This workflow searches for the share of Ga replaced by Ge that brings the lattice parameter a of GaP (zinc blende) to 5.477 Å (tolerance 0.002 Å). Each run is a PBE+D3(BJ) calculation in CP2K 2026.2. The workflow supports runs at the following settings only: 0, 6.25, 12.5 and 25 %.

The search begins with a run at 25 %. The result is 5.503 Å.

The first run used a setting at the end of the available range, and its result was too high. Only settings on one side therefore remain, and the next to try is 6.25 %, which gives 5.477 Å. The result is close enough to 5.477 Å, and the search stops here after two runs.